**Finding the biaxial strain in the (110) plane that gives HfO2 (P4_2/nmc) a set in-plane stress**

At which biaxial strain in the (110) plane does HfO2 (P4_2/nmc) reach an in-plane stress of 4.072 GPa, within 0.900 GPa? WC calculations in SIESTA answer this. The calculations can be run at -2, -1, +1 and +2 % and at no other setting.

First, at +2 %, the result is 8.211 GPa. More stretching needs more tensile stress. With the value too high, the search moves to +1 %, which gives 4.526 GPa. The result is close enough to 4.072 GPa, so the search is complete after two runs.